At what biaxial strain in the (0001) plane does the mean nearest-neighbour distance of CsMgCl3 (P6_3/mmc) reach 2.734 Å, to within 0.002 Å? Calculations with PBE in GPAW 26.7.0 answer the question. Any answer has to come from a short list, since runs are available at -4.5, -3, -1.5 and 0 % and nowhere in between.

The opening run is made at 0 % and returns 2.760 Å. Because stretching a crystal usually moves its atoms apart, a value that is too high points towards -3 %. Running that setting yields 2.733 Å. The result is within the tolerance, so the search finishes after two runs. If we interpolate between the runs, the setting for exactly 2.734 Å is about -2.89 %.